The aim here is to find at which biaxial strain in the (11-20) plane the density of GaInN2 (P3m1) comes to 6.457 g/cm³, within 0.020 g/cm³. I answer this with PBEsol calculations in VASP. Calculations can be carried out only at the following settings: -3, -1.5, 0, +1.5 and +3 %.

My first run used 0 % and gave a value of 6.585 g/cm³. It is known that stretching a crystal usually lowers its density. As my value so far was too high, I moved to +3 %, where the calculation gave 6.337 g/cm³. A linear estimate from the last two runs places the target near +1.5 %. I therefore ran at +1.5 %, the closest setting available, and obtained 6.465 g/cm³. This is close enough to 6.457 g/cm³ to fall within the tolerance, so no further runs were needed.

The table below lists all the runs described above in the order in which I carried them out.

```
strain (%),density (g/cm³)
0,6.585
3,6.337
1.5,6.465
```